### Dependence of the band gap of WMoSe2S2 (single layer) on biaxial strain in its plane

At which biaxial strain in its plane does the band gap of WMoSe2S2 (single layer) come to 2.06 eV, within 0.01 eV? The question is addressed by calculations with HSE06, carried out in VASP 6.6.1. Structural relaxation preceded the calculations and was carried out with PBEsol. Because the runs were restricted to -0.8, 0, +0.8 and +1.6 %, intermediate settings are not considered here.

Starting at 0 %, the calculation returns 2.29 eV.

This is above the target, and a single run does not show in which direction to move, so a second run is made at +0.8 %. It gives 2.17 eV.

According to a linear estimate from the last two runs, the target lies at about +1.53 %. A run at the nearest available setting, +1.6 %, gives 2.06 eV.

Since the target of 2.06 eV is met within the tolerance, the search stops here.

The runs described above are listed below in the order in which they were carried out.

| strain (%) | band gap (eV) |
|---|---|
| 0 | 2.29 |
| 0.8 | 2.17 |
| 1.6 | 2.06 |